To find the share of Tc replaced by Ni that brings the mean nearest-neighbour distance of Tc (fcc) to 2.5173 Å (tolerance 0.0080 Å), we ran a series of PBEsol calculations in VASP 6.6.1. Only the settings 0, 25, 50, 75 and 100 % are accessible in the present set of runs.

We started at 100 %, which gives 2.4486 Å. 50 % was tried next, because the first run, made at the end of the range of settings, gave a value that was too low and left candidates on one side only. It gave 2.5393 Å.

The target lies between the results at 50 % and 100 %, so 75 % was tried next. It gives 2.5188 Å. The result agrees with the target of 2.5173 Å within the tolerance, so the search stopped here.